Target: a formation energy of 0.35 eV/atom, within 0.04 eV/atom, among 12 crystals of space group R3m that contain carbon. Calculations run one candidate at a time, with r2SCAN in VASP 6.6.1. Each candidate and its volume per atom, computed earlier:

```
candidate,volume per atom (Å³)
ZrGeC2,14.337
MoSiC2,11.620
HfVSiC,13.613
HfTiCO,11.151
Nb5Ge2SnC2,18.019
TiVWC2,11.132
Zr2Si3Ge3C2,17.893
ZrHfSiC,15.829
ZrVC2,13.811
NbSiC2,12.293
Ti3VWC5,9.935
Si8PbC,19.707
```

In crystals of space group R3m that contain carbon, volume per atom is a useful guide, since earlier results mostly pair a larger volume per atom with a higher formation energy. TiVWC2 is calculated first and gives -0.57 eV/atom. That is below the target, so the next candidate should have a larger volume per atom: ZrHfSiC, whose volume per atom is 15.829 Å³. It gives -0.81 eV/atom. The result for ZrHfSiC moved away from the target, against the rule of thumb, so the volume per atom is not all that counts. The search goes on. Since the value is too low, Si8PbC is tried next for its larger volume per atom of 19.707 Å³. It gives 0.37 eV/atom. Found after three runs: this crystal is within the tolerance of the target value.